Matching a wanted mean nearest-neighbour distance in TaNbAl4Ni2 (Cm) by changing the pressure

For TaNbAl4Ni2 (Cm), I look for the pressure at which the mean nearest-neighbour distance comes to 2.660 Å, within 0.002 Å, using RPBE in SIESTA. I can run the calculations at 0, 2.5, 5, 7.5 and 10 GPa and at no other settings.

Starting at 2.5 GPa, I get a value of 2.672 Å. So far the value comes out too high. I choose 7.5 GPa next because pressure usually brings the atoms closer together, and it gives 2.648 Å. From the last two runs, a linear estimate gives about 5.0 GPa. The nearest available setting is 5 GPa, and there I get 2.659 Å. It falls within the tolerance, which ends the search after three runs.